Among 15 crystals that contain arsenic, the task is to find one with a density of 3.93 g/cm³, within 0.10 g/cm³. The density is calculated with SevenNet-l3i5 in SevenNet 0.13.0, one candidate at a time.

The table below lists the mean atomic mass of each candidate, which is already known.

```
candidate            mean atomic mass (u)
Na4Zn4Sb2AsP (I4mm)                  58.6
Al5InAs4P2 (Pmm2)                    50.9
Al4In4SbAs3P4 (Cm)                   64.9
Al2In2AsP3 (Fmm2)                    56.4
BaNi2AsP (I4mm)                      72.1
RbBaFe4As4 (Cmmm)                    74.6
SrAu2As2 (P4/nmm)                   126.3
GaTlAsP (R3m)                        95.0
Ga4Sb3As (P-43m)                     89.9
AlGaIn2As4 (P-42m)                   78.3
Li2BiAsF12 (P-1)                     32.9
In3SbAsP (P3m1)                      95.4
Al2GaAsP2 (Cm)                       43.4
Ga5InSbAs5 (P3m1)                    80.0
SrNi2As2 (I4/mmm)                    71.0
```

The selection is guided by a trend seen in earlier results for crystals that contain arsenic: a higher mean atomic mass mostly comes with a higher density. Starting with Al4In4SbAs3P4, the calculated density is 4.19 g/cm³. Since the value is too high, the next choice is Na4Zn4Sb2AsP, with a lower mean atomic mass of 58.6 u. The result is 4.33 g/cm³. Against expectation, Na4Zn4Sb2AsP lies further from the target. The mean atomic mass alone does not decide the outcome, so the search goes on. Since the value is too high, the next choice is Al5InAs4P2, with a lower mean atomic mass of 50.9 u. The result is 3.60 g/cm³. From the last two results, a straight line reaches the target at a mean atomic mass of roughly 54.4 u. The remaining candidate closest to this is Al2In2AsP3, at 56.4 u, and it gives 3.86 g/cm³. This is the crystal the search was looking for.